### Target density of TbH2 (fluorite): scan over biaxial strain in the (111) plane

The question was at which biaxial strain in the (111) plane the density of TbH2 (fluorite) would come to 7.875 g/cm³, with a tolerance of 0.010 g/cm³. Calculations with PBEsol in VASP 6.6.1 were used to answer it. Calculations were possible only at -2.25, -1.5, -0.75 and 0 %, so the search was restricted to these settings.

At 0 %, the first calculation gave 7.692 g/cm³.
Because stretching a crystal usually lowers its density, a value that was too low pointed towards -1.5 %. The run at -1.5 % gave 7.881 g/cm³.
With 7.881 g/cm³ at -1.5 %, the target of 7.875 g/cm³ was met, after two runs.